I wanted to know at which pressure the volume per atom of Cd4Te3Se (R3m) would come to 30.748 Å³, within 0.200 Å³. This was worked out with PBE calculations in Quantum ESPRESSO 7.5. For this question, the available settings were 0, 2, 4 and 6 GPa, and each run used one of these values.

The first run, at 0 GPa, gave 34.715 Å³.

At this point the value was too high. From physics, pressure lowers the volume per atom. Following this, 4 GPa was run next and gave 31.799 Å³.

A linear estimate based on the last two runs gave about 5.4 GPa. The run at the nearest available setting, 6 GPa, gave 30.747 Å³.

As this was close enough to 30.748 Å³, the search was finished.